The aim is to find the biaxial strain in the (0001) plane at which the minimum direct gap of YAlO3 (R-3c) reaches 4.87 eV, to within 0.01 eV. The minimum direct gap is calculated with PW91 in Quantum ESPRESSO. Calculations are available only at the following settings: 0, +0.5, +1 and +1.5 %.

A first calculation at +0.5 % gives 5.06 eV. The value is too high. As a single run gives no direction, a second is made at +1 %, giving 4.97 eV. Drawing a straight line through the last two results gives about +1.56 % for the target. The run is made at +1.5 %, the nearest available setting, and yields 4.87 eV. As this falls within the tolerance, the search is complete.